Which share of Cr replaced by Pt gives CrSe2 (single layer) a work function of 6.087 eV, within 0.007 eV? Runs with r2SCAN in the unnamed code settle the question. The crystal structures were relaxed with PBE beforehand. Calculations are available only at the following settings: 0, 25, 50 and 75 %.

A first run is made at 25 %. It gives 5.989 eV. The result lies below the target, and one run cannot show which way to move. The run at 0 % gives 6.091 eV.

The target of 6.087 eV is thus met within the tolerance, and the search stops here. By interpolation, the setting for exactly 6.087 eV is about 1.0 %.